## Selecting from crystals of three elements by formation energy

We search among 9 crystals of three elements for one with a formation energy of -1.297 eV/atom within 0.090 eV/atom, computing one candidate at a time with PBE+U in VASP. The following table gives the volume per atom of the candidates, as obtained in earlier calculations.

\begin{tabular}{lr}
\hline
candidate & volume per atom (Å³) \\
\hline
GdMn4P12 (Im-3) & 14.67 \\
Eu3Fe2O5 (C2/m) & 14.89 \\
YNiO3 (Pnma) & 10.95 \\
EuPt4Ge12 (Im-3) & 19.74 \\
Gd6Tl23B (Fm-3m) & 30.53 \\
CsNi2F6 (Fd-3m) & 15.20 \\
EuIn6Ag6 (Immm) & 22.11 \\
Na4CrO4 (P-1) & 14.19 \\
CsMn4O8 (I4/m) & 11.96 \\
\hline
\end{tabular}

Earlier results for crystals of three elements show that those with a larger volume per atom mostly have a higher formation energy. This guides the choice of the next candidate.

We start with Eu3Fe2O5. The calculation gives -2.438 eV/atom. Too low. Next comes EuIn6Ag6, with a larger volume per atom of 22.11 Å³. We obtain -0.179 eV/atom. A linear estimate from the last two results places the target near a volume per atom of 18.54 Å³. We take EuPt4Ge12, the closest remaining candidate at 19.74 Å³, and obtain -0.359 eV/atom. The result lies above the target. We move to a smaller volume per atom and choose CsNi2F6 (15.20 Å³), which yields -2.378 eV/atom. We end the search after four runs with no crystal found. Applied to the values obtained, the rule that guides the search requires a volume per atom between 15.20 Å³ and 19.74 Å³. All untried candidates lie outside this window. The closest value is EuPt4Ge12's, -0.359 eV/atom.